**Band gap of AlGa2N3 (P3m1) as a function of biaxial strain in the (0001) plane**

Using GPAW with HSE06@PBE, runs for AlGa2N3 (P3m1) at different values of biaxial strain in the (0001) plane are made until the band gap comes within 0.005 eV of 3.406 eV. Before these calculations, all crystal structures had been relaxed with PBE. We can run at 0, +0.5, +1 and +1.5 %, with nothing in between.

Run 1, at +1.5 %, comes out at 3.331 eV.

With the starting run at the edge of the range and its value too low, all remaining candidates lie on one side. Result for +1 %: 3.368 eV.

The target should fall at about +0.49 %, going by a straight line through the last two runs. +0.5 % is the nearest available choice and gives 3.408 eV.

That is within tolerance, so the search stops here.